### Adjusting the biaxial strain in the (10-10) plane to set the basal-plane lattice thermal conductivity at 300 K of LiCoO2 (R-3m)

We sought the biaxial strain in the (10-10) plane at which LiCoO2 (R-3m) had a basal-plane lattice thermal conductivity at 300 K of 45.79 W/(m K), within 0.90 W/(m K), and answered the question with PBEsol in VASP. Calculations could be performed at -3, -2, -1 and 0 %, and at these settings alone.

At -1 %, the first calculation yielded 43.96 W/(m K). The value was too low. Since one run alone did not indicate the direction, a second one followed at -2 %, giving 48.42 W/(m K). -2 % and -1 % were neighbouring settings, and the target of 45.79 W/(m K) lay between their results, yet neither came within the tolerance. The closer was -1 %, with 43.96 W/(m K). A straight line between the two results reached the target at about -1.4 %.